### Screening crystals of four elements by minimum direct gap

We look for the crystal among 14 crystals of four elements whose minimum direct gap is 2.441 eV, within 0.100 eV, and calculate the minimum direct gap of one candidate at a time with OFR2 in VASP. The crystal structures rest on a relaxation with HSE06, carried out before the present calculations.

Each candidate's mean atomic mass is known in advance, as the following table shows.

| candidate | structure | mean atomic mass (u) |
|---|---|---|
| Mg2CdSeS2 | Cmc2_1 | 50.69 |
| AlGa3Ag4S8 | C2 | 57.76 |
| ZnSnAsP | I2_12_12_1 | 72.50 |
| ZnGaAgSe3 | Cm | 79.98 |
| Be2Cd3Se4S | I-4m2 | 70.32 |
| Sc3In3WO12 | R3 | 45.01 |
| Y3Sc2GaN6 | C2/m | 42.53 |
| Y3Sc2InN6 | C2/m | 46.29 |
| AlGa3Ag4Te8 | C2 | 105.53 |
| ZnAlNO | Pca2_1 | 30.59 |
| Sc3Al3WO12 | R3 | 31.14 |
| Sc3Ga3WO12 | R3 | 37.89 |
| AlGa3Ag4Se8 | C2 | 81.21 |
| ZnCu2SiTe4 | I-42m | 91.37 |

The choice follows a trend from earlier results for crystals of four elements: those with a higher mean atomic mass mostly have a smaller minimum direct gap. A calculation for Sc3In3WO12, the first candidate, yields 3.213 eV. Too high, so we pick a crystal with a higher mean atomic mass. The choice is AlGa3Ag4S8, at 57.76 u, which gives 1.352 eV. The last two results, joined by a straight line, reach the target at a mean atomic mass of about 50.30 u. Next comes Mg2CdSeS2, the closest left at 50.69 u, which gives 2.495 eV. This crystal is the one the search looks for, so the search ends.